In this part we want to find which of 12 crystals of space group Aem2 has an effective electron mass of 0.450 mₑ, within 0.040 mₑ. The effective electron mass is calculated for one candidate at a time with PBEsol in VASP.

Earlier calculations give us the minimum direct gap of each candidate, listed in the following table.

| candidate | minimum direct gap (eV) |
|---|---|
| In2CdSe4 | 0.65 |
| LiGaTeS | 0.98 |
| LaMgAlO4 | 2.60 |
| LaLuMgO4 | 4.03 |
| Al2Ga2SbAs2P | 0.72 |
| LaYMgO4 | 3.89 |
| GaInHgS4 | 0.81 |
| LaMgScO4 | 3.55 |
| GaH3NF3 | 5.54 |
| AlIn3AsP3 | 0.84 |
| CaIn2Se4 | 1.39 |
| ZnIn2Se4 | 0.84 |

Previous results for crystals of space group Aem2 suggest that the minimum direct gap and the effective electron mass tend to rise together: a larger minimum direct gap mostly means a larger effective electron mass. We let this guide our choice. First we calculated LaLuMgO4: 1.242 mₑ. This is too high, so next we tried a crystal with a smaller minimum direct gap: LiGaTeS, whose minimum direct gap is 0.98 eV. It gives 0.305 mₑ. Following a straight line through the last two points, the target should be at a minimum direct gap of roughly 1.45 eV. CaIn2Se4 (1.39 eV) is the closest remaining candidate, and it gives 0.186 mₑ. Against our rule of thumb, CaIn2Se4 ends up further from the target. This shows that the minimum direct gap is not the only thing that counts, so we continued the search. With the value too low, LaMgAlO4 follows, with a larger minimum direct gap of 2.60 eV. It yields 0.439 mₑ. This crystal fits the target of 0.450 mₑ, and the search ends after four runs.